The question addressed here is which of 9 crystals that contain molybdenum reaches a transverse speed of sound of 2.29 km/s, with a tolerance of 0.10 km/s. It is answered by calculating the transverse speed of sound with PET-OMat-S in UPET, candidate by candidate.

The mean nearest-neighbour distance of each candidate is known from earlier calculations and is listed below.

<table>
<tr><th>candidate</th><th>structure</th><th>mean nearest-neighbour distance (Å)</th></tr>
<tr><td>TaNbMo2</td><td>Pmmm</td><td>2.7737</td></tr>
<tr><td>TaWMo2N4</td><td>P3m1</td><td>2.1732</td></tr>
<tr><td>Au7Mo</td><td>Fm-3m</td><td>2.9383</td></tr>
<tr><td>Nb2Mo2Se5S</td><td>Pm</td><td>2.5429</td></tr>
<tr><td>TiCu4Mo</td><td>F-43m</td><td>2.5560</td></tr>
<tr><td>Ta2NbWMo2C3N3</td><td>Cm</td><td>2.1742</td></tr>
<tr><td>TaNbCo12Mo2</td><td>P-6m2</td><td>2.4960</td></tr>
<tr><td>Ta2CrMoN4</td><td>P3m1</td><td>1.9467</td></tr>
<tr><td>Cr2Mo2CN3</td><td>P3m1</td><td>2.0915</td></tr>
</table>

Previous results for crystals that contain molybdenum suggest that the transverse speed of sound is mostly lower when the mean nearest-neighbour distance is larger, and the candidates are chosen accordingly. For the first candidate, TiCu4Mo, the calculation yields 2.58 km/s. That is too high, so the next candidate has a larger mean nearest-neighbour distance: TaNbMo2, at 2.7737 Å. It gives 2.27 km/s. The deviation from the target is within the tolerance, which identifies this crystal as the one sought.